Using AM05 in SIESTA 5.4.2, we look through 10 crystals of three elements one by one for a transverse speed of sound of 1.33 km/s, within 0.10 km/s.

Earlier calculations provide the mean nearest-neighbour distance for every candidate, shown here.

| candidate | structure | mean nearest-neighbour distance (Å) |
|---|---|---|
| SrCaO2 | R-3m | 2.46 |
| GaBP2 | P-4m2 | 2.11 |
| TiSnO3 | P4mm | 1.96 |
| CuAg3Br4 | P-43m | 2.55 |
| TiSiO4 | F-43m | 1.66 |
| GaAlAs2 | R3m | 2.47 |
| ZnIn2O4 | spinel | 2.08 |
| GeSn2S3 | P-3m1 | 2.81 |
| K4ICl3 | Pm-3m | 3.31 |
| Cs4I3Br | Im-3m | 3.92 |

For crystals of three elements, previous results suggest that the transverse speed of sound is usually lower when the mean nearest-neighbour distance is larger. This steers the search. For GeSn2S3, the first candidate, the calculated transverse speed of sound is 2.74 km/s. Too high, then, so we look for a larger mean nearest-neighbour distance and pick K4ICl3 (3.31 Å). The result is 1.87 km/s. Since the value is too high, a crystal with a larger mean nearest-neighbour distance comes next. That is Cs4I3Br, at 3.92 Å, and it yields 1.29 km/s. The target is reached with Cs4I3Br, at 1.29 km/s. The search took three runs.